Which strain along [001] under uniaxial stress gives ZnAl4Pt (I422) a transverse strain of 0.21 % within 0.04 %? Runs with LDA in VASP answer this. Runs are possible only at -1.6, -0.8, +0.8 and +1.6 %.

Run 1 at +1.6 %: -0.47 %.

As a crystal that is stretched in one direction usually shrinks across it, a value that is too low points to +0.8 %. That run gives -0.23 %.

The last two runs, joined by a straight line, put the target near -0.67 %. At -0.8 %, the closest setting available: 0.21 %.

That matches 0.21 % within tolerance, and the search stops here, after three runs.